Target: an electron affinity of 4.022 eV, within 0.050 eV. Candidates: 13 films that contain arsenic. Each is calculated in turn with HSE06@PBE in GPAW. The calculations used structures relaxed earlier with PBEsol. For each candidate, the band gap was calculated earlier. The table below collects these values.

| candidate | crystal structure | film | band gap (eV) |
|---|---|---|---|
| AlGa3As2P2(010) | Cm | 3.9 Å | 2.5 |
| AlInAsP(11-20) | P3m1 | 8.1 Å | 2.1 |
| GaAlAs2(11-20) | R3m | 6.0 Å | 0.8 |
| AlInAs2(11-20) | R3m | 10.4 Å | 1.4 |
| Al2In3As5(100) | Imm2 | 6.3 Å | 1.0 |
| Ga3As2P(100) | Imm2 | 3.9 Å | 2.3 |
| In2AsP(110) | I-42d | 8.5 Å | 1.6 |
| Ga5SbAs4(010) | Cm | 4.1 Å | 2.0 |
| Mg2AsI(11-20) | P3m1 | 4.1 Å | 2.1 |
| Al2In3As2P3(010) | Cm | 4.1 Å | 2.5 |
| Al3In2AsP4(100) | Imm2 | 4.0 Å | 2.7 |
| Al2GaAs2P(11-20) | P3m1 | 7.9 Å | 1.8 |
| K2Be2AsP(11-20) | P-6m2 | 5.7 Å | 2.2 |

The choice of candidates relies on earlier results for films that contain arsenic. There, the electron affinity mostly falls as the band gap rises. Those with a larger band gap mostly have a smaller electron affinity. First, Ga5SbAs4(010) is tried. Its electron affinity is 3.440 eV. The result falls short. The search moves to a smaller band gap. The candidate is AlInAs2(11-20), at 1.4 eV. The result is 4.036 eV. Its value meets the target of 4.022 eV within the tolerance. The search stops with this crystal.